We ask at which biaxial strain in the (100) plane the density of Zr2TaNbSi4 (P2/m) reaches 6.582 g/cm³, within 0.009 g/cm³, and answer this with r2SCAN calculations in VASP. It should be kept in mind that the calculations were restricted to -2, -1, 0, +1 and +2 %.

The first run, at 0 %, gives 6.481 g/cm³. The current value is too low, and the physics offers a clear guide here: stretching a crystal usually lowers its density. Following this, the search turns to -1 %, where the value is 6.530 g/cm³. From a linear estimate based on the last two runs, the target should lie near -2.1 %. A run at the nearest available setting, -2 %, gives 6.585 g/cm³. That result is close enough to the target, so no further runs are needed. In total the search took three runs.